Searching crystals that contain nitrogen for a given basal-plane phonon-limited resistivity at 300 K

Here the goal is a basal-plane phonon-limited resistivity at 300 K of 33 μΩ cm, to within 1 μΩ cm, among 12 crystals that contain nitrogen. I did the calculations one by one with PBEsol in the unnamed code. The table below lists the Drude plasma energy of every candidate, as known from earlier calculations.

```
candidate,structure,Drude plasma energy (eV)
Ti2N,rutile,3.9
V2CN,P-6m2,5.2
In3AsN2,P3m1,2.3
HfTiN2,R-3m,7.3
WMoN,R3m,4.7
Hf3N2,R-3m,3.2
Ti2NbCN2,I4/mmm,6.5
TaW2CN2,P-6m2,4.8
Hf2TiCN2,P-3m1,5.9
Mg2InN,R-3m,5.0
AlGa2AsN2,P3m1,3.4
TaMo2N3,P-62m,5.5
```

For crystals that contain nitrogen, earlier results show that those with a higher Drude plasma energy mostly have a lower basal-plane phonon-limited resistivity at 300 K, so I used that to guide the choice.

I began with TaMo2N3. Its basal-plane phonon-limited resistivity at 300 K comes out at 23 μΩ cm. To bring the value up, WMoN is chosen for its lower Drude plasma energy (4.7 eV). Result: 28 μΩ cm. Linearly, the last two results point to a Drude plasma energy of about 3.9 eV. The nearest remaining crystal is Ti2N with 3.9 eV. It comes out at 32 μΩ cm. So this is the crystal I was looking for.